Finding a target longitudinal speed of sound among crystals of space group I-4m2

This entry searches 13 crystals of space group I-4m2 for a longitudinal speed of sound of 4.73 km/s, within 0.10 km/s. Each candidate is calculated in turn with PBE in GPAW. Earlier calculations give the mean nearest-neighbour distance of each candidate. They are listed below.

<table>
<tr><th>candidate</th><th>mean nearest-neighbour distance (Å)</th></tr>
<tr><td>LuScP2O8</td><td>1.6758</td></tr>
<tr><td>Y2AsPO8</td><td>1.7554</td></tr>
<tr><td>MnSe</td><td>2.5147</td></tr>
<tr><td>AlIn2Sb3</td><td>2.7819</td></tr>
<tr><td>Zn2HgSe2S</td><td>2.4754</td></tr>
<tr><td>Al3AsP2</td><td>2.4085</td></tr>
<tr><td>YScP2O8</td><td>1.6797</td></tr>
<tr><td>AlIn2As2P</td><td>2.5400</td></tr>
<tr><td>Ga3SbP2</td><td>2.4684</td></tr>
<tr><td>Al2InSbAs2</td><td>2.5715</td></tr>
<tr><td>BaCuRuAs2</td><td>2.6577</td></tr>
<tr><td>Si4GeSn</td><td>2.4379</td></tr>
<tr><td>MgCd2Te3</td><td>2.8352</td></tr>
</table>

Earlier data on crystals of space group I-4m2 link the mean nearest-neighbour distance to the longitudinal speed of sound. A larger mean nearest-neighbour distance there mostly means a lower longitudinal speed of sound. This directs the search.

The first candidate is Al3AsP2. Its longitudinal speed of sound comes out at 7.02 km/s. Above the target. The search turns to MgCd2Te3, whose mean nearest-neighbour distance is 2.8352 Å, a larger value. Its result is 3.28 km/s. A straight line through the last two results puts the target at a mean nearest-neighbour distance of about 2.6698 Å. Of the candidates left, BaCuRuAs2 comes nearest, with 2.6577 Å. It gives 3.75 km/s. This is too low. A crystal with a smaller mean nearest-neighbour distance is next: Si4GeSn, with 2.4379 Å. It gives 6.18 km/s. Linear estimate from the last two results: mean nearest-neighbour distance of about 2.5691 Å. Nearest remaining candidate: Al2InSbAs2, at 2.5715 Å. Result: 4.66 km/s. The crystal meets the target. No further candidates are needed.